Search among point defects in crystals that contain sulfur for a target change in volume per atom

Calculations with PBE+D3(BJ) in VASP are made for one candidate at a time, to find which of 8 point defects in crystals that contain sulfur has a change in volume per atom of 2.9 % within 0.1 %. The table below lists the distance to the site's neighbours of the candidates as known from earlier calculations.

| candidate | crystal structure | defect | mean distance to neighbours (Å) |
|---|---|---|---|
| Hf2TiSe3S3 | P3m1 | I-doped, cell of 36 atoms | 2.8420 |
| HfTiS4 | P-3m1 | Bi-doped, cell of 24 atoms | 2.9609 |
| Mo4SeS7 | P3m1 | 3.57% N | 2.0076 |
| HfS3 | P2_1/m | 4.17% I, +1.5% biaxial strain in the (001) plane | 2.7246 |
| Hf4Te3Se3S2 | P3m1 | Nb-doped, cell of 36 atoms | 2.7277 |
| ZrHfSeS3 | P3m1 | Sb-doped, cell of 36 atoms | 2.9335 |
| GaInSeS | P-6m2 | Hg-doped, cell of 32 atoms | 2.7105 |
| Mo3SeS5 | Cm | 6.67% Cl | 2.4930 |

It is known from earlier results for point defects in crystals that contain sulfur that the change in volume per atom is mostly larger when the distance to the site's neighbours is larger. The search is directed accordingly.

The search starts with Mo3SeS5 with 6.67% Cl, giving −0.1 %.

This is too low, so a crystal with a larger distance to the site's neighbours is taken next: Bi-doped HfTiS4, with 2.9609 Å. It gives 2.9 %.

The target is met by this crystal, so no further candidates are examined.